Target: a density of states near the Fermi level of 0.320 states/eV per atom, within 0.030 states/eV per atom, among 12 crystals of space group P4/mmm. Candidates are computed one by one using r2SCAN+rVV10 in VASP. Relaxation of the structures was done earlier with r2SCAN. The known mean atomic mass of each candidate:

```json
[
  {"candidate": "Sr2ZrTaO6", "mean atomic mass (u)": 54.3},
  {"candidate": "Sr2VInO6", "mean atomic mass (u)": 43.7},
  {"candidate": "LaTiAl2O6", "mean atomic mass (u)": 33.7},
  {"candidate": "TiNbCo6", "mean atomic mass (u)": 61.8},
  {"candidate": "Ba2NbPbO6", "mean atomic mass (u)": 67.1},
  {"candidate": "TaNbCN", "mean atomic mass (u)": 75.0},
  {"candidate": "CsCu4Se3", "mean atomic mass (u)": 78.0},
  {"candidate": "ZrTaB2", "mean atomic mass (u)": 73.4},
  {"candidate": "AlAgRe2", "mean atomic mass (u)": 126.8},
  {"candidate": "Al2PtRh", "mean atomic mass (u)": 88.0},
  {"candidate": "InAg", "mean atomic mass (u)": 111.3},
  {"candidate": "La2MgInAg4", "mean atomic mass (u)": 106.1}
]
```

For crystals of space group P4/mmm, earlier results mostly pair a higher mean atomic mass with a higher density of states near the Fermi level, and this guides the search. The search begins with TaNbCN, at 0.392 states/eV per atom. Too high. Next is Ba2NbPbO6, with the lower mean atomic mass of 67.1 u, giving 0.055 states/eV per atom. A linear estimate from the last two results points to a mean atomic mass near 73.3 u, so we take ZrTaB2 (73.4 u), the nearest remaining, and get 0.303 states/eV per atom. This lies close enough to the target of 0.320 states/eV per atom, which makes this crystal the answer.